Among 12 crystals that contain lead, one was sought whose formation energy came to -1.105 eV/atom, to within 0.080 eV/atom. The candidates were calculated one by one with PBE, using GPAW. Values of the volume per atom, known for each candidate from earlier work, are given in the table below.

| candidate | structure | volume per atom (Å³) |
|---|---|---|
| CdPbTeS | Pmmn | 27.6 |
| BaSr2Ti4PbO12 | P4/mmm | 12.5 |
| Cd2Pb2Se3S | Pm | 25.9 |
| SrSn2PbO6 | Fm-3m | 13.9 |
| HgPbTe2 | P3m1 | 42.2 |
| Mg3PbS4 | Pm-3m | 20.7 |
| Li2AlPb | P4/mmm | 19.2 |
| Cd2PbF6 | I4/mmm | 14.9 |
| SrSn2PbO6 | Amm2 | 14.0 |
| CsPbBrCl2 | P4/mmm | 39.5 |
| BaPbAsI | Pmm2 | 51.3 |
| CaRu2PbO6 | I-42m | 12.1 |

For crystals that contain lead, earlier work had found that the formation energy tended to be higher when the volume per atom was larger. This served as a guide in choosing candidates.

Starting with CdPbTeS, the calculation gave -0.398 eV/atom.

The result exceeded the target, and a candidate with a smaller volume per atom was chosen, Cd2PbF6 at 14.9 Å³. This gave -2.211 eV/atom.

A linear estimate from the last two results placed the target near a volume per atom of 22.6 Å³. The closest remaining candidate was Mg3PbS4, with 20.7 Å³, which gave -1.070 eV/atom.

It was thus the crystal that had been looked for, with a result matching the target of -1.105 eV/atom.